Target: an in-plane stress of 1.00 GPa for WO3 (P2_1/c), within 0.10 GPa. To get there, the biaxial strain in the (001) plane is changed and each run is calculated in VASP with PBEsol. The available settings are -1.6, -0.8, +0.8 and +1.6 %, and no others can be run.

Run 1, at +1.6 %, yields 1.28 GPa. More stretching needs more tensile stress. With the value too high, that points to +0.8 % as the next setting. Result: 0.94 GPa.

This meets the target of 1.00 GPa. Search ends. Between the runs, the exact value of 1.00 GPa would be hit at roughly +0.941 %.